Tuning the lattice parameter a of HfNiSi2Ge2 (F222) by changing the pressure

The task was to find the pressure that brought the lattice parameter a of HfNiSi2Ge2 (F222) to 4.968 Å, within 0.004 Å. Each run was a PBE calculation done in VASP. We restricted ourselves to 0, 1.5, 3 and 4.5 GPa, because no calculations could be carried out at any other setting.

We started at 0 GPa and got 5.024 Å.

We were too high at this stage. Since pressure usually shortens the lattice parameters, we moved to 1.5 GPa, on the side that should correct this. That run gave 4.994 Å.

From the last two points, a straight line gave about 2.8 GPa for the target. The nearest available setting was 3 GPa. It gave 4.968 Å.

The value lay within the tolerance, and the search was complete after three runs.

Here are all of the runs from this walkthrough, listed in the order they were made.

```
pressure (GPa)  a (Å)
0               5.024
1.5             4.994
3               4.968
```